Search over pressure for a target lattice parameter a of Zn2Cd3Sn3O8 (P4mm)

This search looks for the pressure that gives Zn2Cd3Sn3O8 (P4mm) a lattice parameter a of 3.984 Å, within 0.004 Å. All runs use vdW-DF-cx in SIESTA. The choice is limited to 0, 1, 2 and 3 GPa. Runs at other settings are not possible.

Starting point: 0 GPa. Result: 4.016 Å. Pressure usually shortens the lattice parameters. The value so far is too high. So 2 GPa is tried next. It gives 3.953 Å. The last two points on a straight line give about 1.0 GPa for the target. The run goes to 1 GPa, the nearest option, and gives 3.985 Å. This is within the tolerance. The search ends here.